Using EAM in LAMMPS 22 Jul 2025, we searched for the biaxial strain in the (10-10) plane giving a density of 11.91 g/cm³ for Fe8W3Mo (P3m1), to within 0.03 g/cm³. Only the settings -2, -1, 0, +1 and +2 % were accessible to the calculations.

At 0 %, the first result was 11.76 g/cm³. -1 % came next and gave 11.90 g/cm³. It was chosen because the value had been too low and stretching a crystal usually lowers its density. It was within the tolerance, so the search stopped there.